The task: find, among 16 films with (010) faces, a crystal whose ionisation energy is 5.749 eV within 0.100 eV. We run PBE in VASP, one candidate at a time. Structure relaxation was done first, with PBEsol, and the values here build on those structures. We already have the band gap for all candidates from earlier calculations. Here they are.

| candidate | crystal structure | film | band gap (eV) |
|---|---|---|---|
| SiGeO4(010) | Cmmm | 12.3 Å | 2.383 |
| CaF2(010) | Pnma | 5.3 Å | 6.866 |
| AuBiO3(010) | Ama2 | 19.8 Å | 0.724 |
| SrSiN2(010) | P2_1/c | 10.9 Å | 2.080 |
| AlIn2SbP2(010) | Imm2 | 8.5 Å | 0.598 |
| PdS2(010) | Pbca | 5.6 Å | 0.696 |
| Ge3Sn3Te3SeS2(010) | Cm | 18.6 Å | 0.525 |
| Si3Sn(010) | Fmm2 | 9.6 Å, H-capped | 0.753 |
| ZnCdSe2(010) | Cm | 4.1 Å | 2.413 |
| Al2SiGeO7(010) | Cm | 3.9 Å | 1.172 |
| Al4GaAs5(010) | Imm2 | 10.1 Å | 0.764 |
| ZrHfO4(010) | Pc | 10.5 Å | 3.974 |
| Ge2SnC3(010) | Imm2 | 20.0 Å, H-capped | 1.536 |
| Ta2O5(010) | Cmmm | 19.5 Å | 0.969 |
| HfTiO4(010) | P2_12_12 | 5.1 Å | 2.994 |
| GeSn4Te2S3(010) | R3m | 8.3 Å | 0.807 |

Among films with (010) faces, a larger band gap has mostly gone with a higher ionisation energy in earlier results. That guides which candidate we try.

1. First up is CaF2(010), which gives 8.438 eV.
2. Above the target, so a smaller band gap is next: ZrHfO4(010) with 3.974 eV. Result: 7.184 eV.
3. From the last two results, a straight line gives a band gap of about 0.665 eV. Closest among the rest is PdS2(010) at 0.696 eV, which gives 5.505 eV.
4. The linear estimate from the last two results is a band gap of about 1.172 eV. Of those left, Al2SiGeO7(010) is nearest at 1.172 eV: 5.686 eV.

That matches the target 5.749 eV within the tolerance, so this is the crystal we wanted.